**Searching among crystals of three elements for a target effective electron mass**

The aim is to find which of 11 crystals of three elements has an effective electron mass of 0.715 mₑ within 0.040 mₑ. Calculations with PBEsol in Quantum ESPRESSO treat the candidates one after the other. For each candidate, the band gap is known from earlier calculations, as the following table shows.

| candidate | band gap (eV) |
|---|---|
| Sc3InN4 (C2/c) | 1.012 |
| NaSbF6 (Fm-3m) | 4.971 |
| HfTiO4 (Pmn2_1) | 3.483 |
| SrTiO3 (I4/m) | 2.953 |
| Ge3Se5O (P1) | 0.939 |
| Zn3Se2S (Cmc2_1) | 1.556 |
| Sr2RuH6 (Fm-3m) | 2.129 |
| NaScO2 (I4_1/amd) | 3.530 |
| Zn6CdO7 (Imm2) | 0.358 |
| MgZnF4 (I4_1md) | 4.612 |
| Cs3AlO3 (P2_1/c) | 2.563 |

In earlier results for crystals of three elements, crystals with a larger band gap mostly show a larger effective electron mass. The search relies on this trend.

1. For Zn3Se2S, the first candidate, the calculation gives 0.119 mₑ.
2. To bring the value up, we move to HfTiO4, which has a larger band gap (3.483 eV). Its result is 1.028 mₑ.
3. From a straight line through the two most recent results, the target corresponds to a band gap of about 2.819 eV. The closest remaining crystal is SrTiO3 (2.953 eV), with a result of 1.826 mₑ.
4. The rule of thumb fails for SrTiO3, whose result lies further from the target. The band gap alone thus does not determine the result, and we continue. A smaller band gap should lower the result, so we calculate Sr2RuH6, with 2.129 eV, and find 0.695 mₑ.

The value matches the target of 0.715 mₑ within the tolerance, so this crystal ends the search after four runs.